Among 11 crystals that contain silicon, the aim was to find one with a minimum direct gap of 6.15 eV, within 0.20 eV. Each candidate was calculated separately with SCAN in GPAW. All crystals had first been relaxed with PBEsol, and these structures were then used for the calculations. The known mean atomic mass of the candidates is listed in the next table.

| candidate | structure | mean atomic mass (u) |
|---|---|---|
| SiO2 | P6_322 | 20.03 |
| SiO2 | Cc | 20.03 |
| KSrSiO3F | P-6m2 | 31.69 |
| Si2GeSnSe8 | P2 | 73.27 |
| Si2Se3S | C2 | 54.19 |
| SiO2 | I-42d | 20.03 |
| SiGe7 | P3m1 | 67.06 |
| ZrHfSi2O8 | I-4m2 | 37.82 |
| SiSn | R-3m | 73.40 |
| SiC | R-3m | 20.05 |
| SiGeSn2O6 | R3 | 43.41 |

Since earlier results for crystals that contain silicon mostly paired a higher mean atomic mass with a smaller minimum direct gap, this was used to decide which candidate to try.

The first calculation was for SiSn, and the result was 0.73 eV. The value was too low. The next candidate therefore had a lower mean atomic mass: SiC, with 20.05 u, which gave 2.12 eV. This was too low, so a crystal with a lower mean atomic mass was chosen next: SiO2 (P6_322), whose mean atomic mass was 20.03 u. It gave 6.17 eV. The result for SiO2 (P6_322) was 6.17 eV, which met the target of 6.15 eV. The search took three runs.